Searching crystals of space group C2/m for a target band gap

The question here is which of 10 crystals of space group C2/m has a band gap of 2.68 eV, within 0.20 eV. We calculate the band gap one candidate at a time, with PBE+D3(BJ) in VASP.

We already have the mean atomic mass of all candidates. Here it is:

| candidate | mean atomic mass (u) |
|---|---|
| NaI4 | 106 |
| SiO2 | 20 |
| H3C2 | 5 |
| HgC2S2N2 | 45 |
| Mg2C3 | 17 |
| MoS2 | 53 |
| Na | 23 |
| Cs | 133 |
| Hg | 201 |
| PbS | 120 |

Among crystals of space group C2/m, a higher mean atomic mass has mostly gone with a smaller band gap in earlier results, and the search uses this to choose candidates. To begin, we calculate Cs and obtain 0.00 eV. We need to go up, so we try MoS2, whose mean atomic mass of 53 u is lower. The calculation gives 0.00 eV. Too low, so we pick a candidate with a lower mean atomic mass. H3C2 has 5 u and gives 4.66 eV. A straight line through the last two results puts the target at a mean atomic mass of about 25 u. Of the candidates left, Na comes nearest with 23 u, and it gives 0.00 eV. Drawing a straight line through the two latest results, we expect the target near a mean atomic mass of 13 u. The closest remaining candidate is Mg2C3 (17 u), which gives 1.70 eV. This is where the search stops. Judging by the results and the guiding rule, a matching crystal would have a mean atomic mass somewhere between 5 u and 17 u. Among the candidates not yet tried, none lies there. The closest result so far is 1.70 eV, for Mg2C3.